### Search over share of Rh replaced by In for a prescribed lattice parameter c in CuRhO2 (R-3m)

The aim is to find the share of Rh replaced by In at which the lattice parameter c of CuRhO2 (R-3m) equals 6.069 Å to within 0.007 Å. Calculations were performed with PET-OMAD-S in UPET 0.3.1. Within this data set, the setting takes the values 0, 33.3, 66.7 and 100 % only.

The first run, at 0 %, gives 5.924 Å. An end setting was used first and its value is too low. Only one side is left to search, and 33.3 % comes next, with 5.965 Å. Moving on in the same direction to 66.7 % gives 6.024 Å. A straight line through the last two runs reaches the target at about 92 %. The nearest available setting is 100 %, which gives 6.068 Å. This meets the target within the tolerance, so the search terminates.